Search among 13 crystals that contain gold for a Grüneisen parameter of 1.44 within 0.04, calculating one candidate at a time with PBEsol in VASP.

Each candidate already has a calculated bulk modulus, listed below.

| candidate | structure | bulk modulus (GPa) |
|---|---|---|
| Ag3Au | Cu3Au type | 133 |
| LiAlAu2 | Heusler | 115 |
| TaAu | P4/mmm | 219 |
| SrAuSb | P6_3/mmc | 55 |
| KAuTe | P6_3/mmc | 32 |
| YAuPb | half-Heusler | 82 |
| Mg2AgAuSb2 | P-4m2 | 73 |
| MgAu | CsCl type | 93 |
| BaAuSb | P6_3/mmc | 52 |
| Li2AgAu | Heusler | 61 |
| HfAlAu2 | Heusler | 160 |
| Mg4Ag3AuSb4 | P-43m | 70 |
| K2AuBi | Cmcm | 17 |

In earlier results for crystals that contain gold, the Grüneisen parameter is mostly larger when the bulk modulus is higher. This is used to pick candidates. Beginning with LiAlAu2, the result is 2.38. This is too high, so a crystal with a lower bulk modulus is taken next: K2AuBi, whose bulk modulus is 17 GPa. It gives 1.36. Linear estimate from the last two results: bulk modulus about 25 GPa. Closest remaining is KAuTe, at 32 GPa, giving 1.42. It is within tolerance, so this is the crystal sought.